At which pressure does the density of AlAs (zinc blende) reach 4.001 g/cm³, within 0.010 g/cm³? I answer this with GFN1-xTB calculations in tblite 0.8.0. For this exercise, runs are possible at 0, 2, 4 and 6 GPa only.

My first run, at 0 GPa, gives 3.899 g/cm³. The value so far is too low. Since pressure raises the density, I know which side to search on, and I try 4 GPa next. It gives 4.104 g/cm³. The linear estimate from the last two runs is about 2.0 GPa. I use 2 GPa, the nearest available setting, which gives 4.006 g/cm³. Close enough: the search finishes here, after three runs in total.